# Crystals of the CdI2 type: selection by Fermi velocity

This entry seeks a crystal with a Fermi velocity of 3.413 ×10⁵ m/s, within 0.400 ×10⁵ m/s, among 13 crystals of the CdI2 type. Each candidate is calculated in turn with PBEsol, using Quantum ESPRESSO 7.5. Earlier calculations give the volume per atom of every candidate, as set out in the following table.

```
candidate  volume per atom (Å³)
Al2Ni                      13.5
Co2Cu                      10.7
Ga2Pb                      22.8
TaMo2                      16.0
Cu2Ir                      12.5
TaW2                       16.2
CaSi2                      20.8
NiPt2                      13.7
Al2Si                      15.3
Al2Tl                      20.9
Al2Ga                      16.5
Al2In                      19.6
Ti2N                       12.1
```

The choice is guided by earlier results for crystals of the CdI2 type, in which a larger volume per atom is mostly accompanied by a higher Fermi velocity.

Starting with Ga2Pb, one obtains 13.093 ×10⁵ m/s.

The value lies above the target, so NiPt2, whose volume per atom of 13.7 Å³ is smaller, is calculated next, giving 3.419 ×10⁵ m/s.

With the target of 3.413 ×10⁵ m/s met within the tolerance, the search ends here, after two runs, with this crystal.